## Matching a set density across crystals that contain oxygen

This entry searches 12 crystals that contain oxygen for a density of 3.790 g/cm³. A deviation of 0.100 g/cm³ is accepted. Each candidate is calculated in turn with MACE-MPA-0+D3(BJ) in MACE 0.3.16. The table gives the known mean atomic mass for every candidate.

| candidate | mean atomic mass (u) |
|---|---|
| Zn6WO8 (Fm-3m) | 46.94 |
| AlBiO3 (R-3) | 56.79 |
| Sc2O3 (Ia-3) | 27.58 |
| Sc2Zn2CdO6 (R3m) | 39.01 |
| HfGe3O8 (C2/m) | 43.70 |
| ZrZnO3 (C2/m) | 40.92 |
| ScAlGaInO6 (R3) | 35.25 |
| ZrHfSiGeO8 (I-4) | 41.54 |
| NaCuO (I4/mmm) | 34.18 |
| Li2NbSbO6 (R-3) | 32.45 |
| YAl2BiO6 (I-42m) | 44.78 |
| La5ScO9 (P3m1) | 58.90 |

This search draws on earlier results for crystals that contain oxygen. In those, the density was mostly higher when the mean atomic mass was higher. The next candidate is chosen accordingly.

The first candidate is Zn6WO8. Its density comes out as 7.051 g/cm³.

This is above the target. The next candidate should have a lower mean atomic mass. The choice is Sc2O3 (27.58 u), which gives 3.833 g/cm³.

This crystal meets the target of 3.790 g/cm³. The search ends here.